# Finding the biaxial strain in the (010) plane that gives ZnCd2SeS2 (Imm2) a chosen mean nearest-neighbour distance

For ZnCd2SeS2 (Imm2), the mean nearest-neighbour distance should reach 2.453 Å, within 0.001 Å. The biaxial strain in the (010) plane needed is found with PET-OMAD-S in UPET 0.3.1. The choice is limited to -2.4, -1.6, -0.8 and 0 %, since runs are possible only there.

A first run at -1.6 % yields 2.438 Å. So far the result is too low, and stretching a crystal usually moves its atoms apart. The search therefore continues with 0 %, giving 2.453 Å. That is close enough to 2.453 Å. The search needed two runs in all.